Calculations with r2SCAN in VASP are used to find, among 14 cadmium-doped crystals, one whose change in volume per atom is 1.20 % within 0.10 %. Candidates are taken one at a time. Values of the distance to the site's neighbours for all candidates, obtained in earlier calculations, are collected in the table below.

| candidate | crystal structure | defect | mean distance to neighbours (Å) |
|---|---|---|---|
| NaLuS2 | R-3m | Cd-doped, cell of 28 atoms | 2.8468 |
| CsBi2 | cubic Laves | Cd-doped, cell of 24 atoms | 3.4290 |
| BP | zinc blende | Cd-doped, cell of 54 atoms | 2.3028 |
| AlIn2As3 | Imm2 | Cd-doped, cell of 30 atoms | 2.6259 |
| Y4As2S3 | P-6m2 | Cd-doped, cell of 27 atoms | 2.7098 |
| AlInSbP | P3m1 | Cd-doped, cell of 36 atoms | 2.6777 |
| Li2Mg2BiAs | P-4m2 | Cd-doped, cell of 24 atoms | 3.0615 |
| GaInAs2 | P-4m2 | Cd-doped, cell of 32 atoms | 2.6280 |
| AlPt3 | Cu3Au type | Cd-doped, cell of 32 atoms | 2.8219 |
| GaAg2 | P-62m | Cd-doped, cell of 27 atoms | 2.8840 |
| AlGa2Sb2As | P3m1 | Cd-doped, cell of 24 atoms | 2.7147 |
| Al2Pt | antifluorite | Cd-doped, cell of 24 atoms | 2.6767 |
| InI | Cmcm | Cd-doped, cell of 28 atoms | 3.2950 |
| LaAlO3 | R-3c | Cd-doped, cell of 40 atoms | 2.6912 |

In earlier results for cadmium-doped crystals, a smaller change in volume per atom was mostly found where the distance to the site's neighbours was larger. This relation, limited to cadmium-doped crystals, is used to select candidates. The first candidate is Cd-doped AlGa2Sb2As, with a change in volume per atom of 0.96 %. Too low, so the search moves to a smaller distance to the site's neighbours. Cd-doped AlInSbP, at 2.6777 Å, yields −0.92 %. The result for Cd-doped AlInSbP moved away from the target, against the rule of thumb, so distance to the site's neighbours is not all that counts. The search continues. Since the result falls short of the target, Cd-doped BP is chosen next for its smaller distance to the site's neighbours of 2.3028 Å. Its value is 3.38 %. Joining the last two results by a straight line gives a distance to the site's neighbours of about 2.4929 Å for the target. Cd-doped AlIn2As3, with 2.6259 Å, is the closest of those remaining and gives 1.36 %. On a straight line through the two latest results, the target corresponds to a distance to the site's neighbours of about 2.6515 Å. Among the remaining candidates Cd-doped GaInAs2 is nearest, with 2.6280 Å. Its value is 1.19 %. This crystal matches the target within the tolerance and is the one sought.